## The formation energy we want: a search through crystals of space group C2

The question is which of 10 crystals of space group C2 has a formation energy of −0.326 eV/atom, within 0.020 eV/atom. I calculate the formation energy with PBEsol in GPAW 26.7.0, one candidate at a time.

We already have the volume per atom for every candidate from earlier calculations. They are:

```
candidate     volume per atom (Å³)
AlCuBi2P2                   21.929
AlGa3InAs5                  23.951
ZrHf3Si6Ge2                 16.282
TaGaAs                      15.954
Al2In4Sb3As3                29.108
Te8S                        30.485
Al3GaOs2                    13.900
TiSi3O8                     16.965
Zn4SiSn3As8                 24.095
In2Cu2SeS3                  21.586
```

The choice follows a trend from earlier results for crystals of space group C2: a larger volume per atom mostly comes with a higher formation energy.

I start with Al3GaOs2, which gives −0.443 eV/atom.

Since the result lies below the target, I pick TaGaAs, whose volume per atom is larger at 15.954 Å³. It gives −0.314 eV/atom.

It falls within the tolerance, so this crystal is the one, found after two runs.